## Memo: effective hole mass requirement and candidate selection among crystals that contain indium

Using GPAW with PBE+D3(BJ), 12 crystals that contain indium are screened one at a time for an effective hole mass of 0.62 mₑ, within 0.02 mₑ. Prior to the calculations, each structure was relaxed with PBEsol. From earlier calculations, the band gap of each candidate is:

| candidate | band gap (eV) |
|---|---|
| Ga2In2SeS3 (Pm) | 1.149 |
| AlGaInP3 (Imm2) | 1.536 |
| Al3In2As5 (C2) | 1.028 |
| Al2In2SbP3 (Cmm2) | 0.439 |
| AlGaInP3 (P3m1) | 1.182 |
| GaIn3P4 (Pmm2) | 0.825 |
| Ga4In2AsP5 (Cm) | 0.614 |
| Al2InAsP2 (I-4m2) | 1.536 |
| Ga2InAsP2 (Imm2) | 0.779 |
| AlGa2InS6 (R3) | 0.957 |
| GaInCu2S4 (I-4) | 0.462 |
| In2S3 (Cc) | 1.648 |

Among crystals that contain indium, a larger band gap has mostly gone with a larger effective hole mass in earlier results, and the search uses this as a guide. A first calculation for Al2InAsP2 returns 0.25 mₑ. That is too low, so a crystal with a larger band gap is next: In2S3, with a band gap of 1.648 eV. It gives 0.63 mₑ. This is the crystal the search was looking for, so it ends here.